### Matching a target density among crystals of space group Fd-3m

Among 9 crystals of space group Fd-3m, we look for one with a density of 21.3 g/cm³, within 0.1 g/cm³, calculating each candidate separately with MEAM in LAMMPS.

Each candidate is listed here with its mean atomic mass, which needs no new calculation.

| candidate | mean atomic mass (u) |
|---|---|
| Ir | 192 |
| Pd | 106 |
| CoNi | 59 |
| Fe | 56 |
| CoPd | 83 |
| Zr2Ag | 97 |
| CoCu | 61 |
| Co | 59 |
| MgAl | 26 |

Among crystals of space group Fd-3m, a higher mean atomic mass mostly goes with a higher density, according to earlier results. The search uses this to choose the next candidate.

The search begins with Co. Its density is 8.5 g/cm³.

The value falls short of the target, so the next choice is Ir, whose mean atomic mass is higher at 192 u. Its result is 21.3 g/cm³.

The result is close enough to 21.3 g/cm³, so this crystal is the one the search was looking for.